## Biaxial strain in the (001) plane needed for a given Fermi velocity in Al2CoRu (P4/mmm)

Al2CoRu (P4/mmm): the biaxial strain in the (001) plane that gives a Fermi velocity of 4.96 ×10⁵ m/s within 0.03 ×10⁵ m/s is sought. Each run uses r2SCAN in VASP 6.6.1. Runs are possible only at -2.4, -1.6, -0.8 and 0 %.

The starting run, at 0 %, yields 4.58 ×10⁵ m/s. Starting at an end of the range gave a value that was too low. That leaves settings on one side only. The next run uses -1.6 % and gives 4.97 ×10⁵ m/s. 4.97 ×10⁵ m/s at -1.6 % is within tolerance. Search closed after two runs.